## Screening crystals that contain tungsten for a target density of states near the Fermi level

Among 9 crystals that contain tungsten, the workflow seeks one with a density of states near the Fermi level within 0.020 states/eV per atom of 0.256 states/eV per atom, calculating the density of states near the Fermi level with SCAN in VASP for one candidate at a time. Before these calculations, each structure was relaxed with PBEsol.

Known mean atomic mass for all candidates:

| candidate | mean atomic mass (u) |
|---|---|
| VW2CN2 (P3m1) | 76.4 |
| CrWN2 (P3m1) | 66.0 |
| Al4Ni2W3 (C222) | 86.3 |
| TaWN2 (P3m1) | 98.2 |
| W2Si3C5 (R3m) | 51.2 |
| Pt6WMo2 (C2/m) | 171.8 |
| Nb2WCN2 (P-6m2) | 68.3 |
| ZnAlW2 (P4/mmm) | 115.0 |
| AlGaW4C2 (P-6m2) | 107.0 |

In earlier results on crystals that contain tungsten, mean atomic masses and densities of states near the Fermi level mostly rise together, a higher mean atomic mass going with a higher density of states near the Fermi level. The search relies on this.

First, CrWN2 is calculated. Its density of states near the Fermi level is 0.313 states/eV per atom. The result lies above the target, so the search moves to a lower mean atomic mass. W2Si3C5, at 51.2 u, gives 0.274 states/eV per atom. The search stops here, since this crystal matches 0.256 states/eV per atom.